To find the biaxial strain in the (0001) plane at which HfMoCN (P3m1) attains a Fermi velocity of 3.85 ×10⁵ m/s, within 0.01 ×10⁵ m/s, we performed a series of WC calculations with SIESTA. Since runs are possible only at -1.5, 0, +1.5 and +3 %, the answer is restricted to these values.

The search started from -1.5 %, which gives a value of 4.01 ×10⁵ m/s. With the first run at the edge of the range giving too high a value, the search could continue in one direction only, and the run at 0 % then gave 3.95 ×10⁵ m/s. From a linear estimate through the previous two runs, the target should lie at about +2.5 %. The closest setting that can be used is +3 %, and it gives 3.80 ×10⁵ m/s. A straight line through the last two results reaches the target at about +2.0 %. The nearest available setting is +1.5 %, which gives 3.86 ×10⁵ m/s. This value lies within the tolerance, so the search was complete after four runs.